**Target degree of spin polarisation near the Fermi level within crystals that contain platinum: candidate search**

Sought is the crystal among 15 crystals that contain platinum with a degree of spin polarisation near the Fermi level of 74 %, within 2 %. The degree of spin polarisation near the Fermi level is calculated one candidate at a time with LDA in SIESTA 5.4.2.

The mean nearest-neighbour distance of each candidate is known from earlier calculations and is listed below.

| candidate | structure | mean nearest-neighbour distance (Å) |
|---|---|---|
| FeCo2Pt | P2/m | 2.53 |
| FeCoPt | C2/m | 2.52 |
| Fe4Co3Pt | Im-3m | 2.46 |
| FeNiPdPt | Pmmm | 2.60 |
| FePt3 | Cu3Au type | 2.71 |
| CoNiPt2 | P3m1 | 2.48 |
| VPt2Se6 | C2/m | 2.50 |
| CoPt3O6 | Cmmm | 1.99 |
| MnFePdPt | Pmm2 | 2.63 |
| FeCoPtRh | Pmmm | 2.57 |
| VPt2Te6 | C2/m | 2.68 |
| CoNi2Pt | P2/m | 2.51 |
| FeNiPt | P3m1 | 2.48 |
| Fe2NiPt | P2/m | 2.53 |
| Fe2Ni3Pt3 | Pmmm | 2.55 |

For crystals that contain platinum, earlier calculations indicate that the degree of spin polarisation near the Fermi level is mostly lower where the mean nearest-neighbour distance is larger. Candidates are selected with this in mind.

First, CoNiPt2 is calculated. Its degree of spin polarisation near the Fermi level is 64 %.

Too low. A smaller mean nearest-neighbour distance is chosen next, that of Fe4Co3Pt (2.46 Å), which yields 74 %.

This matches 74 % within the tolerance, so the search is concluded with this crystal.